Among 12 crystals of four elements, one with an effective electron mass of 0.237 mₑ, within 0.020 mₑ, is sought. Each candidate gets a separate r2SCAN+rVV10 calculation in VASP 6.6.1. The geometries used here were relaxed with PBE in an earlier step. For each candidate, the band gap from earlier calculations is as follows:

\begin{tabular}{lr}
\hline
candidate & band gap (eV) \\
\hline
AlGa3InN5 (R3m) & 1.11 \\
SnPb4SeS4 (I4mm) & 0.49 \\
BeCd2Te2Se (P3m1) & 0.95 \\
Al6Sb3AsP2 (Cm) & 0.76 \\
Sr2ZrSnO6 (C2/m) & 4.40 \\
LaY2ScO6 (R3) & 4.71 \\
NaLuTi2O6 (Amm2) & 2.87 \\
YAlGa2N4 (Pm) & 1.96 \\
Sc3AlInN5 (C2/c) & 1.46 \\
LuAl2BiO6 (P4/mmm) & 3.23 \\
Mg2GeSnO6 (R3) & 3.61 \\
CdSi2SnO7 (C2) & 3.15 \\
\hline
\end{tabular}

Among crystals of four elements, earlier results link a larger band gap to a larger effective electron mass in most cases. The search uses this.

1. The first candidate is NaLuTi2O6, with an effective electron mass of 1.868 mₑ.
2. Too high, so the search moves to a smaller band gap and takes SnPb4SeS4 (0.49 eV), which yields 0.242 mₑ.

The target is met by SnPb4SeS4, at 0.242 mₑ, after two runs.